At which strain along the line at right angles to a shortest lattice vector under uniaxial stress does the band gap of InBiSe3 (single layer) come to 0.751 eV, within a tolerance of 0.010 eV? Calculations with PBE, carried out in VASP, are used to answer this. Runs were possible at 0, +1.2, +2.4 and +3.6 % only, and the discussion below is confined to these settings.

The search begins at +2.4 %, where the result is 0.788 eV. The result is too high. Since one run alone does not indicate the direction in which to proceed, a further calculation follows at +1.2 %, which yields 0.725 eV. Although the target of 0.751 eV falls between the results obtained for +1.2 % and +2.4 %, which are neighbouring settings, neither result lies within the tolerance. Of the two, +1.2 % comes closest, giving 0.725 eV. A straight line drawn between the two results would meet the target at roughly +1.7 %.